In this exercise I search 12 crystals that contain fluorine for an effective electron mass of 0.310 mₑ, within 0.010 mₑ, calculating one candidate at a time with PBEsol in FLEUR. I took crystal structures that had already been relaxed with r2SCAN.

Earlier calculations give the band gap for each candidate, as listed here.

```
candidate         structure  band gap (eV)
ZnTlF3     cubic perovskite          3.826
Cd2HF3                Pn-3m          2.649
HfZnF6                  R-3          6.104
K2SiF6                Fm-3m          7.588
CaHgF4               P4/mmm          2.366
BaYSe2F              P4/mmm          1.494
PbClF                P4/nmm          3.306
CaSiF6                Fm-3m          7.519
AlF3              ReO3 type          7.681
Li3AgF4               Pm-3m          0.771
Ca2PF                 P-3m1          0.420
Cd4H5F3               P-43m          0.575
```

Earlier results for crystals that contain fluorine show that those with a larger band gap mostly have a larger effective electron mass. I use this to choose the next candidate.

My first calculation is for BaYSe2F, which gives 0.321 mₑ. Too high. The next candidate should have a smaller band gap, so I pick Li3AgF4 (0.771 eV), which gives 0.561 mₑ. This does not follow the rule of thumb: the result for Li3AgF4 is further from the target. So band gap is not everything, and the search goes on. Since the value is too high, I move to Ca2PF, whose band gap is smaller at 0.420 eV. The result is 0.206 mₑ. I need a higher value, so I go to a crystal with a larger band gap. For Cd4H5F3, with 0.575 eV, I get 0.304 mₑ. So this crystal is the one I wanted, and I stop here.